The strain along [001] under uniaxial stress that brings the density of Cs2ZrBr2F4 (P4/mmm) to 3.98 g/cm³ ± 0.01 g/cm³ is sought, using PBE in VASP. Runs are possible only at -1, 0, +1 and +2 %.

Starting at 0 % gives 3.94 g/cm³. Stretching a crystal usually lowers its density. As the value is too low, −1 % is the next setting to try. It gives 3.98 g/cm³. The result lies within the tolerance, and no further runs are needed.